### Finding the pressure that gives Mg4Ga2O7 (P6_3/mmc) the wanted density

We want to find the pressure at which Mg4Ga2O7 (P6_3/mmc) has a density of 3.92 g/cm³, within 0.02 g/cm³. The runs are done with MACE-MPA-0 in MACE. Keep in mind that calculations are available only at 0, 4, 8 and 16 GPa, so the answer has to be one of these settings.

We start at 0 GPa and obtain 3.81 g/cm³.

So far the result is too low. Recall that pressure raises the density. Following that, we try 8 GPa next and obtain 4.02 g/cm³.

From the last two runs, a linear estimate gives roughly 4.2 GPa. The closest available choice is 4 GPa, where we find 3.92 g/cm³.

This is within the tolerance, so the search stops here.

To close, the table shows all runs in the order in which they were made.

\begin{tabular}{lr}
\hline
pressure (GPa) & density (g/cm³) \\
\hline
0 & 3.81 \\
8 & 4.02 \\
4 & 3.92 \\
\hline
\end{tabular}